The question for this entry: which of 10 crystals that contain magnesium has an effective electron mass of 0.11 mₑ, within 0.01 mₑ? We calculate the effective electron mass with PBEsol in VASP 6.6.1, one candidate at a time. From earlier calculations we already know the minimum direct gap of every candidate. Here they are:

| candidate | minimum direct gap (eV) |
|---|---|
| Mg2Zn2OF6 (Pmmn) | 3.678 |
| Mg2CdTe2Se (P3m1) | 1.088 |
| MgZn4SeS4 (R3m) | 1.623 |
| MgZnAs2O7 (C2) | 2.717 |
| Mg2ZnCdO4 (P-4m2) | 1.312 |
| MgSiP2 (Pna2_1) | 1.800 |
| Mg3CdO4 (Amm2) | 1.713 |
| MgZnPI (P3m1) | 0.770 |
| MgHgS2 (P6_3mc) | 0.708 |
| CsMg4As2P (P4/mmm) | 1.193 |

Earlier results tell us that for crystals that contain magnesium, the effective electron mass is mostly larger when the minimum direct gap is larger. That guides the choice here.

1. Our first calculation is for MgSiP2: 0.54 mₑ.
2. Too high. The next candidate is MgHgS2, with a smaller minimum direct gap of 0.708 eV, and it gives 0.11 mₑ.

With 0.11 mₑ, MgHgS2 meets the target of 0.11 mₑ, so we stop here after two runs.